Target: a lattice parameter c of 4.342 Å for Zr2HfTiSi4 (Pmm2), within 0.020 Å. Parameter: pressure. Method: LDA in VASP. Only the settings 0, 4, 8 and 12 GPa can be run.

The first run, at 4 GPa, gives 4.593 Å. The last value is too high. Because pressure usually shortens the lattice parameters, the search moves to 12 GPa. The result there is 4.267 Å. The target lies between the results at 4 GPa and 12 GPa, so the next run is at 8 GPa, between them. It gives 4.339 Å. This meets the target of 4.342 Å within the tolerance, and the search stops here.